Screening crystals of space group R-3m that contain fluorine by density of states near the Fermi level

Using PBEsol in GPAW 26.7.0, we calculate the density of states near the Fermi level of candidates from a set of 9 crystals of space group R-3m that contain fluorine, one at a time, until one lies within 0.020 states/eV per atom of 0.618 states/eV per atom.

The table below lists the mean atomic mass of each candidate, which is already known.

```
candidate,mean atomic mass (u)
Cu2PF,44.27
Ga2SbF,70.05
Cd2PF,68.70
TlCuF4,57.32
TiOF,27.62
Mn2NF,35.72
Fe2NF,36.17
Ag4AsF,87.57
Cd2NF,64.46
```

Earlier results for crystals of space group R-3m that contain fluorine show that those with a higher mean atomic mass mostly have a lower density of states near the Fermi level. We use this to guide the choice.

The search begins with TiOF. Its density of states near the Fermi level is 0.723 states/eV per atom. Since the result is too high, the next candidate should have a higher mean atomic mass. We take Mn2NF (35.72 u) and get 0.735 states/eV per atom. The result for Mn2NF breaks the rule of thumb, a reminder that the mean atomic mass is not the only factor. The search continues. We are above the target. The next crystal, Cu2PF, has a higher mean atomic mass (44.27 u) and gives 0.321 states/eV per atom. A straight line through the last two results puts the target at a mean atomic mass of about 38.14 u. Among the remaining candidates, Fe2NF comes nearest (36.17 u), and it gives 0.625 states/eV per atom. We found it: Fe2NF comes out at 0.625 states/eV per atom, within tolerance, after four runs.